### Searching crystals that contain silicon for a given band gap

Find which of 14 crystals that contain silicon has a band gap within 0.2 eV of 1.2 eV. Each candidate is calculated in turn, using PBE+D3 in GPAW. The geometries used here come from relaxations with PBE. Known values of mean atomic mass for the candidates:

\begin{tabular}{lr}
\hline
candidate & mean atomic mass (u) \\
\hline
SiO2 (P3\_221) & 20 \\
SiGeSn4C4 (I-4) & 62 \\
SiGeO4 (P2\_1/c) & 27 \\
SiGeS4 (P2\_1) & 38 \\
Ba3SiGe2Sn3 (R32) & 105 \\
SiO2 (P4\_12\_12) & 20 \\
Si5GeC4 (I-4) & 26 \\
SiGe2SnO8 (P-1) & 35 \\
Si2GeSn3S12 (P1) & 48 \\
Rb4Si2GeCS2 (Cm) & 55 \\
Si3GeC2 (Cmc2\_1) & 30 \\
Si3N4 (P31c) & 20 \\
Si2GeSn3O12 (P1) & 38 \\
Si6GeC5 (Cm) & 25 \\
\hline
\end{tabular}

We are guided by earlier results for crystals that contain silicon: where the mean atomic mass is higher, the band gap is mostly smaller.

The calculation for Si3N4, taken first, gives 4.7 eV.

Too high. We therefore take SiGeSn4C4, whose mean atomic mass is higher (62 u), and obtain 0.8 eV.

The linear estimate for the mean atomic mass is about 58 u. The nearest candidate left is Rb4Si2GeCS2 (55 u), giving 1.1 eV.

The target of 1.2 eV is met by Rb4Si2GeCS2 (1.1 eV), after three runs.